# Control of density in Li3SbS3 (R-3) by share of S replaced by Se

At which share of S replaced by Se does the density of Li3SbS3 (R-3) reach 3.860 g/cm³, within 0.060 g/cm³? This is answered by calculations with PET-OMat-S in UPET. Runs can be carried out at 0, 16.7, 50, 83.3 and 100 %, and at no other setting.

A first calculation at 0 % gives 2.732 g/cm³. An extreme setting was used first, and the value it produced is below the target. Because no setting lies further out, the search proceeds inward to 50 %, which gives 3.313 g/cm³. A straight line through the last two points puts the target near 97 %. We run at 100 %, the nearest available setting, and obtain 3.844 g/cm³. This agrees with the target of 3.860 g/cm³ to within the tolerance, which ends the search after three runs.

The table below lists all runs described above, in the order in which they were made.

| share replaced (%) | density (g/cm³) |
|---|---|
| 0 | 2.732 |
| 50 | 3.313 |
| 100 | 3.844 |